I look among 12 crystals that contain potassium for one with a bulk modulus of 5.87 GPa, to within 0.60 GPa. Each candidate is calculated in turn with PBEsol in Quantum ESPRESSO 7.5. The mean nearest-neighbour distance of every candidate is known from earlier calculations. I list them here.

```
candidate  structure  mean nearest-neighbour distance (Å)
KBrO3            R3m                                 1.92
K4TeSe        P4/mmm                                 3.35
KNa        CsCl type                                 4.05
K3LiI4         Pm-3m                                 3.40
RbKMg2F6       Fm-3m                                 2.18
KLiTe         P4/nmm                                 3.05
KClO3            R3m                                 1.77
Rb3KF4         Pm-3m                                 2.77
RbK2AuO       P4/mmm                                 2.83
KLi3Br4        Pm-3m                                 2.92
K2Li2TeS        Imma                                 2.82
KNaI2         P4/mmm                                 3.37
```

Earlier results for crystals that contain potassium show that those with a larger mean nearest-neighbour distance mostly have a lower bulk modulus. I use this to choose the next candidate.

The first crystal I calculate is K4TeSe, with a bulk modulus of 16.21 GPa. Too high. I switch to a larger mean nearest-neighbour distance, choosing KNa at 4.05 Å: 5.46 GPa. That is the one. I stop here.